Matching a prescribed band gap within a set of crystals that contain lead

Using VASP 6.6.1 with PBE0, band gap is calculated candidate by candidate to find which of 14 crystals that contain lead reaches 2.14 eV within 0.10 eV. Prior to these calculations, the geometries were relaxed using PBEsol. Known values of mean atomic mass for all candidates are given in the following table.

| candidate | structure | mean atomic mass (u) |
|---|---|---|
| PbTiO3 | I4/m | 61 |
| LuNbPb2O6 | Fm-3m | 78 |
| PbSe | rock salt | 143 |
| TiPbBi2O6 | Pmm2 | 77 |
| ZrTi2Pb3O9 | P4/mmm | 64 |
| NaPb2BiO6 | P4mm | 74 |
| Pb5TeSe2S2 | I4mm | 139 |
| CsRbPb2IBr2Cl3 | Pmm2 | 103 |
| CsRbPb2I6 | P4/mmm | 139 |
| HgPbSe2 | P3m1 | 141 |
| Ti2SnPbO6 | P4/mmm | 52 |
| Si2PbN4 | Imma | 46 |
| Pb2TeSe | Cm | 155 |
| Zr2TiPb3O9 | P3m1 | 66 |

Guided by earlier results for crystals that contain lead, in which a higher mean atomic mass mostly accompanies a smaller band gap, the search picks candidates accordingly.

Starting with Ti2SnPbO6 yields 2.76 eV.

Since the value is too high, NaPb2BiO6 is tried next, having a higher mean atomic mass of 74 u. It yields 2.15 eV.

The result matches the target of 2.14 eV, so this crystal is the one sought.